**Searching among crystals of two elements for a prescribed mean nearest-neighbour distance**

This search targets a mean nearest-neighbour distance of 2.539 Å, within 0.040 Å, among 15 crystals of two elements. Each candidate is calculated separately with r2SCAN in the unnamed plane-wave code. For all candidates, the mean atomic mass is available beforehand:

```
candidate	mean atomic mass (u)
TiTa (CsCl type)	114.41
VRh (CsCl type)	76.93
Ga3Pt (Pm-3n)	101.06
InN (zinc blende)	64.41
Cu3P (ReO3 type)	55.40
Ga2O3 (P6_3/mmc)	37.49
AlIn (CsCl type)	70.90
Hf4O (Pm-3m)	145.99
CoRu7 (P4/mmm)	95.80
TaGe (P6_3/mmc)	126.79
MnB2 (P6/mmm)	25.52
SrAl4 (I4/mmm)	39.11
Pt2W (Immm)	191.33
AlN (rock salt)	20.49
Ag3Sn (Pmmn)	110.58
```

Guided by earlier results for crystals of two elements, in which the mean nearest-neighbour distance is mostly larger where the mean atomic mass is higher, the search proceeds accordingly.

The first candidate is MnB2, with a mean nearest-neighbour distance of 1.923 Å. This is too low, so a crystal with a higher mean atomic mass follows: Ga3Pt, with 101.06 u. It gives 2.575 Å. The search concludes with this crystal, which matches the target.